## Locating a target effective electron mass within crystals that contain oxygen

Using SIESTA and revPBE, the effective electron mass is calculated for candidates from a set of 11 crystals that contain oxygen, one at a time, until a value within 0.05 mₑ of 0.42 mₑ is found. Structures used in these calculations had been relaxed with PBEsol.

Table: band gap of each candidate, taken from earlier calculations.

```
candidate	structure	band gap (eV)
Si2P2O	Cmc2_1	1.37
Ga2SiGeO7	Cm	3.15
ScAl4Ga2InO12	P1	3.28
ScInSiGeO7	P1	3.47
Si6GeCO16	P-4	5.78
NaYGe2O6	P4/mmm	0.96
BaHfAl2O6	I-42m	3.53
Zr3HfO8	Pmm2	4.13
ScAlO3	I4/mcm	2.79
CdPbS2O6	Pm	2.69
Zr2HfSi3O12	P2	4.78
```

Selection rule, valid for crystals that contain oxygen: a larger band gap mostly indicates a larger effective electron mass, according to earlier results.

The first candidate is BaHfAl2O6. Its effective electron mass is 1.68 mₑ.

Above target. Selecting a smaller band gap: Si2P2O, band gap 1.37 eV, result 0.43 mₑ.

This crystal meets the criterion, which concludes the search.